### Finding the biaxial strain in the (110) plane that gives AlBN2 (P-4m2) a chosen density

For AlBN2 (P-4m2), the density should reach 3.32 g/cm³, give or take 0.01 g/cm³. The setting varied is the biaxial strain in the (110) plane, and each run uses PBEsol in VASP. Runs are available only at the following settings: -2, -1, 0, +1 and +2 %.

At 0 %, the starting point, the result is 3.39 g/cm³. So far the result is too high. It is known that stretching a crystal usually lowers its density, which points the search toward +2 %. That run gives 3.32 g/cm³. That is within the tolerance, so the search ends here.